### W2Se3S (single layer): strain along the line at right angles to a shortest lattice vector under uniaxial stress required for a target minimum direct gap

The strain along the line at right angles to a shortest lattice vector under uniaxial stress is sought at which W2Se3S (single layer) has a minimum direct gap of 2.04 eV, within 0.01 eV, using calculations with GFN1-xTB in tblite 0.8.0. No settings other than -0.8, 0, +0.8 and +1.6 % were accessible to the calculations.

The initial run at 0 % yields 2.08 eV. This is too high, and a single run does not show which way to go, so a second run is made at −0.8 %. It gives 2.14 eV. Drawn through the last two runs, a straight line meets the target at about +0.53 %. The next run is at +0.8 %, the nearest setting, and gives 2.02 eV. Between the neighbouring settings 0 % and +0.8 % the value passes through the target of 2.04 eV, but neither result is within the tolerance. Of the two, +0.8 % comes closest, with 2.02 eV. Interpolating linearly, the target would be reached near +0.53 %.